## Search for the share of Mg replaced by Zn that sets the lattice parameter c of MgF2 (rutile)

At what share of Mg replaced by Zn does the lattice parameter c of MgF2 (rutile) reach 3.063 Å, within 0.003 Å? Calculations with PET-OMAD-S in UPET are used to answer this. The available settings are limited to 0, 25, 50, 75 and 100 %.

The first run, at 25 %, gives 3.080 Å. This lies above the target, and the direction is not yet known. The second run, at 50 %, gives 3.097 Å. Reversing the direction, the next run at 0 % gives 3.063 Å. With this result inside the tolerance, the search is complete after three runs.